Which of 9 crystals of three elements has a minimum direct gap of 6.94 eV, within 0.20 eV? The minimum direct gap is calculated with HSE06@PBE in GPAW 26.7.0, one candidate at a time. All structures had been relaxed with r2SCAN first. The mean atomic mass, already known, is listed for each candidate:

```
candidate  structure  mean atomic mass (u)
HfSiO4          Fmmm                    45
MgZrO3           R3c                    33
BaCaF4        P4/mmm                    42
ZrSnO3          P4mm                    52
Na3BiO4         P2/c                    43
MgSnAs2        I-42d                    73
PbZrO3          Amm2                    69
AlGa3Sb4          Cm                    90
Cd4Te3Se        P3m1                   114
```

The choice is guided by earlier results for crystals of three elements: a higher mean atomic mass mostly means a smaller minimum direct gap.

For MgSnAs2, tried first, the minimum direct gap comes out at 1.16 eV.

The result is too low. MgZrO3, with the lower mean atomic mass of 33 u, follows and gives 6.81 eV.

So this crystal is the one sought.